**Finding the share of As replaced by Sb that gives Al5GaAs6 (Pmm2) the wanted lattice parameter a**

I want to know at what share of As replaced by Sb the lattice parameter a of Al5GaAs6 (Pmm2) comes to 4.367 Å, within 0.020 Å, and I determine this from PET-MAD-S 1.6 calculations run in UPET. For this check, calculations are possible at 0, 33.3, 66.7, 83.3 and 100 % only, and I cannot add intermediate settings.

My first setting was 33.3 %, which gives 4.120 Å. Too low. A single run gives no direction, so I added a run at 0 % and got 4.017 Å. The change went the wrong way, so the next setting is 83.3 %, on the opposite side. It yields 4.303 Å. Since the change went the right way but fell short, the next setting is 100 %, further along. Result: 4.368 Å. The result is within tolerance of the target, so no further runs are needed. Total: four runs.

Below is a summary of each run mentioned so far, kept in the order they were made.

<table>
<tr><th>share replaced (%)</th><th>a (Å)</th></tr>
<tr><td>33.3</td><td>4.120</td></tr>
<tr><td>0</td><td>4.017</td></tr>
<tr><td>83.3</td><td>4.303</td></tr>
<tr><td>100</td><td>4.368</td></tr>
</table>